**Finding the share of N replaced by P that gives YAl3N4 (Cm) a chosen lattice parameter c**

In this example we want to find the share of N replaced by P at which the lattice parameter c of YAl3N4 (Cm) comes to 5.847 Å, within 0.040 Å. We answer this with calculations using PBE in GPAW. Only 0, 25, 50, 75 and 100 % are available as settings for the runs, and any answer must be chosen from among them.

At 100 %, the starting point of the search, the result is 7.041 Å.

Since the first run sat at the edge of the available settings and its value was too high, all remaining candidates lie on one side. Of these, 50 % comes next, and it gives 6.163 Å.

Using a straight line through the last two points, we estimate that the target lies at about 32 %. The run at 25 %, the nearest available setting, yields 5.858 Å.

This is close enough to 5.847 Å to count as a match, so no further runs are needed. In total we made three runs.